This search goes through 11 crystals that contain carbon, calculating one maximum zone-centre phonon frequency without LO shift at a time with r2SCAN in the unnamed code, until one comes within 10.0 cm⁻¹ of 1449.8 cm⁻¹. The table below lists the mean atomic mass of each candidate, which is already known.

```
candidate  structure  mean atomic mass (u)
ZrNbCN        I4_1md                 52.54
Na2MgC2O6        R-3                 17.30
Se2C          C222_1                 56.65
Zr2BC          P-3m1                 51.32
YTaC2           R-3m                 73.47
Zr2HfCN2       P-3m1                 66.83
SnC              R3m                 65.36
NbSi3C4         P3m1                 28.15
ScRh3C         Pm-3m                 73.14
TiVC2          P-6m2                 30.71
TaNbC2        P4/nmm                 74.47
```

Earlier results for crystals that contain carbon show that those with a higher mean atomic mass mostly have a lower maximum zone-centre phonon frequency without LO shift. We use this to guide the choice of the next candidate.

1. We begin with TaNbC2. Its maximum zone-centre phonon frequency without LO shift comes out as 625.6 cm⁻¹.
2. Too low. The next choice is Na2MgC2O6, with a lower mean atomic mass of 17.30 u, and it yields 1451.0 cm⁻¹.

With a result this close to 1449.8 cm⁻¹, this crystal is the answer, found after two runs.